# Screening films that contain tantalum by density of states near the Fermi level

I searched 12 films that contain tantalum for a density of states near the Fermi level of 0.510 states/eV per atom, allowing 0.030 states/eV per atom either way, calculating one candidate at a time with LDA in the unnamed code. Here are the candidates with their mean nearest-neighbour distance, as found in earlier calculations:

```
candidate          crystal structure                     film  mean nearest-neighbour distance (Å)
TiTa3C3(11-20)                   R3m                    6.1 Å                               2.0364
Ta10Sb2As3P5(010)                  –   8 Å, Sb at the surface                               2.5258
TaRe(100)                       Cmmm                    7.9 Å                               2.6187
Ta2AsP(010)                     Imm2                    5.0 Å                               2.4867
Ta10Bi2As3P5(010)                  –   8 Å, Bi at the surface                               2.5444
TaNbC2(11-20)                  P-6m2                    5.5 Å                               2.0610
Ta3V2N5(10-10)                     –    7 Å, V at the surface                               2.0104
Ta3Nb2N5(10-10)                    –   7 Å, Nb at the surface                               2.0619
TaGeC2(10-10)                 P6_3mc                   11.3 Å                               1.9693
TaSiGe(0001)                       –   9 Å, Si at the surface                               2.5305
Ta10Ge2As3P5(010)                  –   8 Å, Ge at the surface                               2.5031
Ti4Ta(10-10)                       –  13 Å, Ta at the surface                               2.6632
```

For films that contain tantalum, the earlier data suggest a pattern: the mean nearest-neighbour distance and the density of states near the Fermi level mostly rise together. So when I needed a higher density of states near the Fermi level, I looked at candidates with a larger mean nearest-neighbour distance.

1. The first candidate was TiTa3C3(11-20). Its density of states near the Fermi level came out as 0.669 states/eV per atom.
2. That is too high, so I moved to a crystal with a smaller mean nearest-neighbour distance: TaGeC2(10-10), at 1.9693 Å. It gave 0.310 states/eV per atom.
3. A linear estimate from the last two results points to a mean nearest-neighbour distance of about 2.0067 Å. Among those left, Ta3V2N5(10-10) with 2.0104 Å comes closest, and its result was 0.586 states/eV per atom.

The search ended with no crystal found. From the rule I followed and the values collected so far, I expected the mean nearest-neighbour distance of the wanted crystal to fall between 1.9693 Å and 2.0104 Å. No candidate left untried has a mean nearest-neighbour distance in that interval. Of the crystals I did compute, Ta3V2N5(10-10) came closest, with 0.586 states/eV per atom.